The task is to find, among 15 crystals that contain lead, a crystal whose minimum direct gap is 3.44 eV within 0.10 eV. Each candidate is computed in turn with PW91 in FLEUR. Structural relaxation was not part of these runs: it had been done before with r2SCAN.

We start from the mean atomic mass, which is known for all candidates:

\begin{tabular}{lrr}
\hline
candidate & structure & mean atomic mass (u) \\
\hline
HfPbO3 & cubic perovskite & 86.74 \\
PbClF & P4/nmm & 87.22 \\
BaZr2PbO6 & P4/mmm & 62.30 \\
RbPbCl3 & cubic perovskite & 79.80 \\
Pb3SeS2 & I4/mmm & 127.45 \\
PbZrO3 & cubic perovskite & 69.28 \\
PbS & rock salt & 119.63 \\
LaTiAlPbO6 & F-43m & 51.70 \\
ZrTiPb2O6 & Fm-3m & 64.95 \\
PbF2 & Pnma & 81.73 \\
BePb2SeS2 & P3m1 & 94.42 \\
HfPbSO2 & P4/mmm & 89.95 \\
BaSn2PbO6 & P4/mmm & 67.79 \\
PbTiO3 & cubic perovskite & 60.61 \\
Zr2Pb3O7 & I4/mmm & 76.34 \\
\hline
\end{tabular}

To guide the choice, we use a trend from earlier results for crystals that contain lead: those with a higher mean atomic mass mostly have a smaller minimum direct gap.

1. We begin with PbS and obtain 0.43 eV.
2. To bring the value up, the next candidate has a lower mean atomic mass: BaZr2PbO6 (62.30 u). It returns 3.46 eV.

Here we have found the crystal in question, and no further run is needed.